## Which share of In replaced by Ga gives In3AsP2 (P4mm) the wanted density

At what share of In replaced by Ga does the density of In3AsP2 (P4mm) come to 5.990 g/cm³ within 0.060 g/cm³? I determined this with PET-OMAD-S calculations in UPET. The available runs cover 0, 33.3, 66.7 and 100 % and nothing in between.

The first run, at 66.7 %, gives 5.670 g/cm³. Since the result is too low and one point gives no direction, I add a run at 33.3 %. It gives 5.843 g/cm³.

By a linear estimate from the last two runs, the target lies near 5 %. I run the closest available setting, 0 %, and get 6.155 g/cm³. No available setting hits the target of 5.990 g/cm³ within the tolerance. It lies between the results of 0 % and 33.3 %, which are next to each other. Of these two, 33.3 % comes closest, giving 5.843 g/cm³. By a straight line between them, the target would be reached at about 18 %.